For Nb2O5 (C2/c), a lattice parameter c of 5.5491 Å is wanted, within 0.0010 Å. The share of Nb replaced by V that gives it is found from r2SCAN+D3(BJ)-ATM+SOC calculations in the unnamed code. Only the settings 0, 5, 8.33 and 12.5 % are available for runs.

The first run is made at 12.5 %. It gives 5.5380 Å. Too low a value was returned by the first run. That run had been made at an extreme setting. For this reason the remaining candidates all lie on one side, and 8.33 % is taken next. The result is 5.5485 Å. This lies within the tolerance of the target. The search is finished after two runs.